**Formation energy across crystals that contain zirconium: finding a suitable candidate**

Among 12 crystals that contain zirconium, we want the one whose formation energy lies within 0.1000 eV/atom of -1.6687 eV/atom. We calculate the formation energy for one candidate at a time with PBEsol, using the unnamed code.

The mean atomic mass is already known for every candidate and is listed below.

| candidate | structure | mean atomic mass (u) |
|---|---|---|
| ZrNbRuC | P-6m2 | 74.3 |
| Zr2HfNbN4 | I-4m2 | 63.7 |
| Zr3C2 | R-3c | 59.5 |
| ZrVC2 | R-3m | 41.5 |
| ZrHf2Si3N8 | P1 | 46.0 |
| Zr3VO8 | Pm-3m | 37.7 |
| ZrO2 | I4/m | 41.1 |
| Ba2ZrPbO6 | I4/m | 66.9 |
| Zr2HfSi3O12 | P2 | 35.4 |
| Sr2ZrO4 | I4/mmm | 47.2 |
| ZrHf3N4 | C2/m | 85.3 |
| Zr2Ag | I4/mmm | 96.8 |

Among crystals that contain zirconium, a higher mean atomic mass has mostly gone with a higher formation energy in earlier results, and this guides which candidate to try next.

Starting with Sr2ZrO4, we obtain -3.1802 eV/atom.

The result falls short, so we pick ZrNbRuC, with a higher mean atomic mass of 74.3 u. Its result is -0.4348 eV/atom.

The last two results, joined by a straight line, indicate a mean atomic mass of about 62.1 u. The next candidate is therefore Zr2HfNbN4, whose mean atomic mass of 63.7 u is closest, and the calculation gives -1.7266 eV/atom.

That meets the requirement, and this crystal is the one the search was after. The search took three runs.